Setting the lattice parameter a of TaO2F (P4_2/mmc) by pressure

Target: a lattice parameter a of 3.9118 Å for TaO2F (P4_2/mmc), within 0.0020 Å. Setting: pressure. Method: PET-MAD-S 1.6 in UPET 0.3.1. The available settings are limited to 0, 1.5, 3, 4.5 and 6 GPa.

The search opens with a run at 0 GPa. The result is 3.9428 Å. The value so far is too high. Since pressure usually shortens the lattice parameters, the next run uses 1.5 GPa, which gives 3.9317 Å. Using a straight line through the two latest runs, the estimate is about 4.2 GPa. The nearest setting available is 4.5 GPa. Result: 3.9108 Å. This is close enough to 3.9118 Å, and the search ends.